Calculations with PBE in VASP are made for one candidate at a time, to find which of 10 films that contain beryllium has a band gap of 2.582 eV within 0.100 eV. Earlier calculations give the following values of the mean nearest-neighbour distance for the candidates.

| candidate | crystal structure | film | mean nearest-neighbour distance (Å) |
|---|---|---|---|
| TiBeCo2(110) | Heusler | 5.9 Å | 2.354 |
| BeCd2Se2S(010) | Imm2 | 12.3 Å | 2.352 |
| Be2Cd2TeS3(11-20) | P3m1 | 7.8 Å | 2.274 |
| Li3Be5In2As5(100) | – | 9 Å, In at the surface | 2.440 |
| LiBeP(100) | P4/nmm | 5.4 Å | 2.269 |
| Li3Zn2Be5As5(100) | – | 9 Å, Zn at the surface | 2.409 |
| BeAlInNi3(010) | – | 12 Å, In at the surface | 2.366 |
| Zn3Be3Se2S4(010) | Cm | 5.6 Å | 2.136 |
| Be3Se2S(11-20) | – | 11 Å, S at the surface | 2.132 |
| LiBeAs(100) | P4/nmm | 9.4 Å | 2.373 |

Earlier results for films that contain beryllium indicate that a larger mean nearest-neighbour distance mostly comes with a smaller band gap, and the candidates are chosen with this in mind.

A band gap of 1.361 eV is obtained for the first candidate, BeCd2Se2S(010). The result falls short of the target, and a candidate with a smaller mean nearest-neighbour distance is therefore chosen, namely Be3Se2S(11-20) (2.132 Å). It yields 3.130 eV. A mean nearest-neighbour distance of about 2.200 Å is estimated for the target by a straight line through the last two points. Zn3Be3Se2S4(010), with 2.136 Å, comes nearest and yields 2.326 eV. The search ends without a match. The mean nearest-neighbour distance of the wanted crystal is placed between 2.132 Å and 2.136 Å by the results so far and by the rule that guided the search. None of the candidates not yet tried lies in that range. Closest was Zn3Be3Se2S4(010), at 2.326 eV.